# Searching crystals of space group P3m1 that contain sulfur for a target longitudinal speed of sound

We calculate the longitudinal speed of sound of 13 crystals of space group P3m1 that contain sulfur one after another, with MACE-MPA-0 in MACE, until one lands within 0.100 km/s of 4.132 km/s. The table lists the volume per atom of every candidate, taken from earlier calculations.

| candidate | volume per atom (Å³) |
|---|---|
| LiGaS2 | 20.702 |
| ZnBe3Se2S2 | 17.636 |
| Zn4TeSe2S | 24.269 |
| Zn2Cd2TeS3 | 25.309 |
| Cd8TeSe3S4 | 28.961 |
| Cd4Hg2Te5S | 35.268 |
| ZnBeS2 | 17.341 |
| MgHg3S3O | 23.615 |
| Zn8TeSe3S4 | 22.608 |
| Zn2Cd4Se5S | 27.328 |
| Mg3HgSeS3 | 25.222 |
| LiAlS2 | 20.095 |
| LiInS2 | 23.708 |

Among crystals of space group P3m1 that contain sulfur, earlier results show that a larger volume per atom mostly goes with a lower longitudinal speed of sound. This guides the choice.

The search begins with ZnBeS2, whose longitudinal speed of sound is 6.296 km/s. Since the value is too high, we choose Zn2Cd4Se5S, whose volume per atom is larger at 27.328 Å³. Its result is 3.650 km/s. A straight line through the last two results puts the target at a volume per atom of about 25.509 Å³. Of the remaining candidates, Zn2Cd2TeS3 comes closest (25.309 Å³) and gives 3.770 km/s. By a straight line through the last two results, the target lies near a volume per atom of 19.218 Å³. Closest among those left is LiAlS2 with 20.095 Å³, and it gives 5.794 km/s. From a straight line through the last two points, the target falls at a volume per atom of about 24.376 Å³. We take Zn4TeSe2S (24.269 Å³), the nearest one left, and get 4.115 km/s. This crystal meets the target of 4.132 km/s. The search ends after five runs.